Biaxial strain in the (100) plane as a control on the density of HfO2 (P4_2/nmc)

For HfO2 (P4_2/nmc), we search for the biaxial strain in the (100) plane that yields a density of 10.25 g/cm³ within 0.03 g/cm³, running PET-MAD-S 1.6+D3(BJ) calculations in UPET 0.3.1. We restrict the runs to -2.4, -1.2, 0, +1.2 and +2.4 %, and no intermediate settings are computed.

The search starts at −1.2 %, where the result is 10.73 g/cm³.

The current result is too high, and stretching a crystal usually lowers its density. The next run therefore uses +1.2 % and yields 10.42 g/cm³.

A linear estimate places the target at about +2.5 %. Taking the nearest available setting, +2.4 %, we obtain 10.26 g/cm³.

The value now falls within the tolerance, which ends the search after three runs.